# Worked example: the biaxial strain in the (001) plane at which Si5GeN8 (Pm) reaches a given minimum direct gap

Worked exercise: using PBEsol in VASP, determine the biaxial strain in the (001) plane for which the minimum direct gap of Si5GeN8 (Pm) equals 4.14 eV to within 0.02 eV. Only the settings -1.5, 0, +1.5 and +3 % can be computed. Intermediate values are not available.

Starting at +3 %, the result is 3.75 eV. With the first run made at a limit of the range and its value too low, settings on only one side are left for consideration. 0 % is selected next. The result is 4.15 eV. We are within the tolerance, so the search is complete.